Which biaxial strain in the (0001) plane yields a band gap of 0.766 eV (within 0.005 eV) for AlBPN (P-6m2)? We answer with SCAN calculations in GPAW 26.7.0. The calculations start from structures already relaxed with PBE+D3(BJ). The set of possible settings consists of -0.75, 0, +0.75 and +1.5 % and nothing in between.

The first run, at +1.5 %, gives 0.699 eV.

The first run uses the extreme setting and gives a value that is too low. Only settings on one side remain, so the search moves to 0 %, which gives 0.766 eV.

We accept this result, since it falls within the tolerance around the target 0.766 eV. The search ends after two runs.